Using the unnamed code with r2SCAN, change in volume per atom is calculated candidate by candidate to find which of 9 point defects in crystals that contain antimony reaches 1.31 % within 0.10 %. Earlier calculations give the distance to the site's neighbours of each candidate, as listed below.

```
candidate,crystal structure,defect,mean distance to neighbours (Å)
AlSb,zinc blende,"Pb-doped, cell of 54 atoms",2.93
CdSbO3,R3,"Al-doped, cell of 40 atoms",2.04
EuZn2Sb2,P-3m1,"In-doped, −2% biaxial strain in the (0001) plane, cell of 30 atoms",2.82
ZnSnSb2,I-42d,"Ge-doped, cell of 40 atoms",2.68
InSb,zinc blende,"Mo-doped, cell of 32 atoms",2.66
Na2BiSbO4,C2,"F-doped, cell of 32 atoms",2.30
GaInSb2,R3m,"Ge-doped, cell of 32 atoms",2.72
Ga6Sb3As2P,Cm,"Si-doped, cell of 24 atoms",2.40
AlGaInSb3,Cm,"Ge-doped, cell of 36 atoms",2.55
```

Guided by earlier results for point defects in crystals that contain antimony, in which a larger distance to the site's neighbours mostly accompanies a larger change in volume per atom, the search picks candidates accordingly.

The first candidate, Ge-doped AlGaInSb3, gives a change in volume per atom of -1.22 %.

Since the value is too low, Pb-doped AlSb is tried next, having a larger distance to the site's neighbours of 2.93 Å. It yields 1.30 %.

Since this agrees with the target of 1.31 %, the search ends with this crystal.